## Matching a wanted transverse speed of sound within crystals of space group Pmc2_1

The goal is a transverse speed of sound of 3.90 km/s, with a tolerance of 0.09 km/s. We go through 12 crystals of space group Pmc2_1 one at a time and calculate the transverse speed of sound with SevenNet-l3i5 in SevenNet. The following table gives the mean atomic mass of the candidates, known before the search.

| candidate | mean atomic mass (u) |
|---|---|
| TaIr2MoSi2 | 119.58 |
| Ni3PdSi4 | 49.35 |
| YGaN2 | 46.66 |
| ZrTiSi2 | 48.82 |
| NaInSnO4 | 45.79 |
| Mg3ZnSi2O8 | 23.03 |
| CoPdSi2 | 55.38 |
| La4Se3SO2 | 85.66 |
| NiPdSn2 | 100.63 |
| Ru2SiP | 65.30 |
| BaSrHf2O6 | 67.79 |
| MgZnO2 | 30.42 |

Earlier results for crystals of space group Pmc2_1 show that those with a higher mean atomic mass mostly have a lower transverse speed of sound. This guides the choice of the next candidate.

1. For the first candidate, YGaN2, the calculation yields a transverse speed of sound of 2.49 km/s.
2. Too low, so we turn to Mg3ZnSi2O8, whose mean atomic mass of 23.03 u is lower. It gives 3.96 km/s.

The calculation for Mg3ZnSi2O8 returns 3.96 km/s, close enough to 3.90 km/s. The search takes two runs.